## A search among crystals of space group P-4m2 for a given maximum zone-centre phonon frequency without LO shift

We search 9 crystals of space group P-4m2 for a maximum zone-centre phonon frequency without LO shift of 828.3 cm⁻¹. The tolerance is 20.0 cm⁻¹. Candidates are calculated one after the other with PBEsol in CP2K. For each candidate, the mean nearest-neighbour distance is known from earlier calculations. The values are as follows.

| candidate | mean nearest-neighbour distance (Å) |
|---|---|
| ZrHfSe4 | 2.6731 |
| Ge2SnPb | 2.7233 |
| YTaO4 | 2.0943 |
| CsIn2Ag2As3 | 2.8123 |
| Si2GeSn | 2.4974 |
| Ga3InSb4 | 2.6993 |
| B2AsN | 1.7779 |
| ZrHfS4 | 2.5239 |
| ZrHfO4 | 2.0631 |

In earlier results for crystals of space group P-4m2, a lower maximum zone-centre phonon frequency without LO shift mostly comes with a larger mean nearest-neighbour distance. Candidates are chosen with this in mind.

The search begins with ZrHfS4, which gives 381.5 cm⁻¹.

Since the value is too low, we try B2AsN. Its mean nearest-neighbour distance of 1.7779 Å is smaller. The result is 826.7 cm⁻¹.

The result is close enough to 828.3 cm⁻¹, so this is the crystal looked for.